Target mean nearest-neighbour distance among crystals that contain zinc

We screen 15 crystals that contain zinc for a mean nearest-neighbour distance of 1.9418 Å, within 0.0300 Å, calculating one candidate after another with LDA in GPAW.

Known values of the mean atomic mass for the candidates:

```
candidate       structure  mean atomic mass (u)
Zn2Pb        antifluorite                 112.7
Zn2SiO4             I-42m                  31.8
Zn2TeSe              R-3m                  84.3
ZnNi              WC type                  62.0
LiZnAl               P4mm                  33.1
ZnO           zinc blende                  40.7
MgZn2SeS2           I-4m2                  49.7
Zn2CdCo6Si3          Cmmm                  56.8
ZnGa6SiN8              Pm                  39.0
ZnGa2S4               I-4                  47.6
Li2Zn2InSb            R3m                  63.5
YZn5               P6/mmm                  69.3
ZnHgS2                R3m                  82.5
LiZn                Fd-3m                  36.2
Zn2PdRu              Pmm2                  84.6
```

For crystals that contain zinc, earlier results show mean atomic masses and mean nearest-neighbour distances rising together in most cases, and the choice of candidates follows this.

We start with Zn2TeSe, which gives 2.6646 Å. The result is too high. Next is Zn2SiO4, whose mean atomic mass is lower (31.8 u), giving 1.7223 Å. Linear estimation from the last two results suggests a mean atomic mass near 44.0 u. Among the remaining crystals, ZnO with 40.7 u is closest and gives 1.9387 Å. The result meets the target of 1.9418 Å within tolerance, and the search ends with this crystal after three runs.